**A search of crystals that contain nitrogen for a specified effective electron mass**

Which of 11 crystals that contain nitrogen has an effective electron mass of 0.200 mₑ, within 0.020 mₑ? We calculated the effective electron mass with PBE in CP2K, one candidate at a time. Prior to these calculations, the geometries were relaxed with PBEsol.

The minimum direct gap of each candidate, known from earlier calculations, is listed in the following table.

| candidate | structure | minimum direct gap (eV) |
|---|---|---|
| YScIn2N4 | P2/m | 2.155 |
| Ge3Sn3N8 | R3 | 0.827 |
| InBN2 | Cm | 0.935 |
| Y3Sc2GaN6 | P3m1 | 0.904 |
| NaGeNO | Pca2_1 | 3.079 |
| YSc2AlN4 | Pm | 2.075 |
| Hf3Si3N8 | Pm | 2.256 |
| Y3ScGa4In4N12 | P3m1 | 1.395 |
| CaLi4N2 | I4_1/amd | 1.601 |
| B2PN | Cm | 1.178 |
| HfSiN2O | Cc | 3.845 |

Among crystals that contain nitrogen, a larger minimum direct gap has mostly been found together with a larger effective electron mass in earlier results, and the selection of candidates was guided accordingly.

We began with YScIn2N4, for which the effective electron mass is 0.269 mₑ.

To lower the result, we selected a crystal with a smaller minimum direct gap: YSc2AlN4, at 2.075 eV. Its calculation yields 0.723 mₑ.

The value for YSc2AlN4 departs further from the target, against the expected trend, so the minimum direct gap evidently does not determine the outcome alone. As the result exceeds the target, we turned to a crystal with a smaller minimum direct gap, namely Ge3Sn3N8 (0.827 eV), which yields 0.158 mₑ.

A straight line through the two most recent results meets the target at a minimum direct gap near 0.920 eV. The nearest remaining candidate, InBN2 with 0.935 eV, gives 0.210 mₑ.

This agrees with the target of 0.200 mₑ within the tolerance, so this crystal is the one sought, identified after four runs.